Which of 10 sheets that contain platinum reaches a work function of 5.72 eV, within 0.05 eV? To answer this, the work function is calculated with PBE in GPAW, one candidate after another.

The table below gives the mean nearest-neighbour distance of the candidates, taken from earlier calculations.

```
candidate    mean nearest-neighbour distance (Å)
PtMoS4                                    2.4131
Pt3Ge5Se5S3                               2.4628
Zr2PtSnTe8                                2.8081
VPt2S6                                    2.3982
PtWSe4                                    2.5489
PtWTe4                                    2.7349
VPtSe2S2                                  2.4445
VPt2Te6                                   2.6997
TiPtSe4                                   2.5495
VPt2Se6                                   2.5269
```

For sheets that contain platinum, earlier results indicate that a larger mean nearest-neighbour distance mostly comes with a smaller work function. This relation is used to direct the search.

The first candidate is Pt3Ge5Se5S3, and its work function is calculated to be 4.21 eV.

This falls short of the target, and the search therefore turns to a crystal with a smaller mean nearest-neighbour distance, namely VPt2S6 (2.3982 Å). Its result is 5.74 eV.

With this result, the crystal in question is identified as the one that was sought, after two runs in total.